## Screening of crystals that contain nickel by maximum zone-centre phonon frequency without LO shift

This entry records a search among 11 crystals that contain nickel for one with a maximum zone-centre phonon frequency without LO shift of 241 cm⁻¹, to within 8 cm⁻¹. Candidates are calculated one after another using PBEsol in CP2K 2026.2.

As a guide, the mean atomic mass of each candidate is tabulated below.

```
candidate	structure	mean atomic mass (u)
TiGaNi2	Heusler	59
TiNiSn	half-Heusler	75
TiNiSi	half-Heusler	45
TaGaNi2	Heusler	92
NiIrSi4	P4/mmm	61
TiNiSi2	P4/mmm	41
TiNiGe	half-Heusler	60
Al2Ni	antifluorite	38
NiRuSi4	P4/mmm	45
Al4NiRu	R-3m	45
Ni2AgSn	Heusler	86
```

Among crystals that contain nickel, a higher mean atomic mass has in earlier results mostly gone with a lower maximum zone-centre phonon frequency without LO shift, and the selection is made accordingly. Starting with TiNiSi2, the result was 408 cm⁻¹. Too high. Following the rule of thumb, TiNiSn was chosen next for its higher mean atomic mass of 75 u, and it gave 246 cm⁻¹. The result matches the target of 241 cm⁻¹, so this is the crystal that was looked for. The search took two runs.